Looking for the biaxial strain in the (001) plane that puts the mean nearest-neighbour distance of TaW7 (C2/m) at 2.7011 Å to within 0.0020 Å, using EAM calculations in LAMMPS 22 Jul 2025. The available settings are limited to -2.25, -1.5, -0.75 and 0 %, and the answer must be sought among these.

First run at 0 %: 2.7342 Å. With the value too high and knowing that stretching a crystal usually moves its atoms apart, we step over to -0.75 %. That run gives 2.7190 Å. From a straight line through the two latest results, the target should be near -1.63 %. At -1.5 %, the closest option, the result is 2.7022 Å. That matches 2.7011 Å within the tolerance. Search finished.